Among 10 crystals that contain aluminium, I want one whose elastic constant C33 is 717 GPa, within 8 GPa. I run PET-OMat-S in UPET 0.3.1, one candidate after another.

Each candidate's formation energy, taken from earlier calculations, is shown below.

```
candidate	formation energy (eV/atom)
AlMoN2 (P-3m1)	-0.7646
Al2InAs2N (I-4m2)	-0.3509
YAlInN3 (P3m1)	-0.7603
Ti3Al2Mo (P-3m1)	-0.3584
Al4AsP2N (R3m)	-0.5272
ZnAl3Pd12 (P4/mmm)	-0.5429
TiV3Al2C2 (P3m1)	-0.5947
Al3P2N (P3m1)	-0.6074
GaAlAs2 (P4/mmm)	-0.0940
AlCu8 (I4/mmm)	-0.0848
```

Previous results for crystals that contain aluminium link formation energy and elastic constant C33. Those with a higher formation energy mostly have a lower elastic constant C33, and I choose on that basis.

1. TiV3Al2C2 comes first. It gives 288 GPa.
2. Below target. The next choice is AlMoN2, with a lower formation energy of −0.7646 eV/atom, giving 720 GPa.

AlMoN2 meets the target with 720 GPa.